# Picking one of the crystals of space group Pmn2_1 by its lattice parameter c

Out of 11 crystals of space group Pmn2_1, which has a lattice parameter c of 4.5083 Å, within 0.0300 Å? I computed candidates one after another with rigid-ion Morse in LAMMPS. The table gives the mean atomic mass, known beforehand for all candidates.

| candidate | mean atomic mass (u) |
|---|---|
| GeSnO4 | 42.56 |
| ZrSnO4 | 45.66 |
| ZrSiO4 | 30.55 |
| MgZn3O4 | 35.56 |
| TiSnO4 | 38.43 |
| SiGeO4 | 27.45 |
| BaSrZr2O6 | 50.34 |
| ZrGeO4 | 37.98 |
| TiSiO4 | 23.32 |
| SnSiO4 | 35.13 |
| TiGeO4 | 30.75 |

Going by past results for crystals of space group Pmn2_1, those with a higher mean atomic mass mostly show a larger lattice parameter c, and the candidate is chosen accordingly.

The first candidate is TiSiO4, with a lattice parameter c of 4.3897 Å. Too low. A higher mean atomic mass should help, so the next candidate is SiGeO4, with a mean atomic mass of 27.45 u. It gives 4.3371 Å. SiGeO4 breaks the rule of thumb and moves away from the target. The mean atomic mass isn't everything. As the value fell short of the target, ZrSiO4, whose mean atomic mass is higher at 30.55 u, was calculated next and gave 4.4846 Å. This crystal fits, so the search stops.